To find which of 14 crystals of the CsCl type has a lattice parameter a of 3.112 Å within 0.020 Å, candidates are calculated one at a time with AM05 in VASP. Below, each candidate is listed with its mean atomic mass, which is known beforehand.

| candidate | mean atomic mass (u) |
|---|---|
| LiCu | 35 |
| AuPd | 152 |
| CuPd | 85 |
| AlIr | 110 |
| ZnAg | 87 |
| FeNi | 57 |
| ScRu | 73 |
| MnNi | 57 |
| BaHg | 169 |
| GaNi | 64 |
| CoGe | 66 |
| ZrOs | 141 |
| MgCu | 44 |
| TiOs | 119 |

In earlier results for crystals of the CsCl type, mean atomic mass and lattice parameter a have mostly risen together, a higher mean atomic mass going with a larger lattice parameter a. This helps decide which candidate to try.

1. The calculation for BaHg, the first candidate, gives 4.114 Å.
2. The result is above the target. The next candidate, MgCu, has a lower mean atomic mass of 44 u and gives 3.120 Å.

This is the crystal the search was looking for, found after two runs.